## Data on TiPdPt2Si4 (Pm): density versus biaxial strain in the (001) plane

The search described below seeks the biaxial strain in the (001) plane at which TiPdPt2Si4 (Pm) has a density of 9.281 g/cm³, within 0.020 g/cm³, with every run done with PET-OMat-S in UPET. Runs are available at -4.5, -3, -1.5 and 0 % and at no other settings, which means the setting in question can only be one of these.

The initial run is made at 0 % and gives 8.876 g/cm³.

It is known that stretching a crystal usually lowers its density. With the current value too low, this pointed the search toward -3 %, and the run there gave 9.143 g/cm³.

Drawing a straight line through the two most recent points puts the target at roughly -4.6 %, and the run at -4.5 %, the nearest available setting, yields 9.272 g/cm³.

The result is within the tolerance of the target, which concludes the search.